The question here is at which biaxial strain in the (001) plane the band gap of YTaO4 (P2_1) reaches 3.025 eV, within 0.005 eV. We answer it with PBEsol calculations in VASP 6.6.1. The calculations are restricted to the following settings: 0, +0.8, +1.6 and +2.4 %.

The initial setting is +2.4 %, and it gives 2.971 eV. The starting setting was at one end of the range, and the value it produced is too low. This leaves only settings on one side to try. We therefore continue with +0.8 %, which yields 3.024 eV. Since this matches the target of 3.025 eV within the tolerance, no further runs are needed.